## Target lattice parameter a of CaS (rock salt): scan over pressure

We searched for the pressure that brought the lattice parameter a of CaS (rock salt) to 5.618 Å, within 0.002 Å, using PBEsol calculations in Quantum ESPRESSO 7.5. Calculations were possible only at 0, 0.5, 1 and 1.5 GPa, so the search was restricted to these settings.

At 1.5 GPa, the first calculation gave 5.588 Å. The next setting followed from physics: pressure usually shortens the lattice parameters. As the value was too low, we ran 1 GPa, which gave 5.602 Å. Drawing a straight line through the last two results gave about 0.43 GPa for the target. The run at 0.5 GPa, the nearest possible setting, gave 5.617 Å. The value fell within the tolerance around the target of 5.618 Å, which ended the search.